Using r2SCAN in the unnamed plane-wave code, we seek the pressure for which the lattice parameter b of Si3Ge2SnN8 (Pm) comes to 3.00 Å, allowing a tolerance of 0.01 Å. Runs were possible at 0, 5, 10 and 15 GPa and at no other settings, which limits the question to these points.

We begin at 5 GPa, which yields 3.02 Å. The value so far was too high. Because pressure usually shortens the lattice parameters, the next run used 10 GPa, which gave 3.00 Å. This meets the target of 3.00 Å within the tolerance, and the search stops.